I now ask what pressure brings the minimum direct gap of Ga2O3 (corundum) to 4.49 eV, allowing a tolerance of 0.06 eV. To find out, I carried out a series of LDA calculations in the unnamed code. The available data are limited to the settings -2, -1, 0, 0.9, 2.1, 4.5, 9, 15, 22.5 and 30 GPa.

At 0 GPa, the starting point, the result is 3.31 eV. As the value is too low and its dependence on the setting is not yet known, I made a second run at -2 GPa. It gives 3.21 eV.

A linear estimate from the last two results places the target near 23.60 GPa. I therefore ran at 22.5 GPa, the closest setting available, which gives 4.25 eV. From the last two runs, a linear estimate puts the target at roughly 28.15 GPa. At 30 GPa, the nearest available setting, the result is 4.49 eV. The result falls within the tolerance, and four runs were enough to reach it.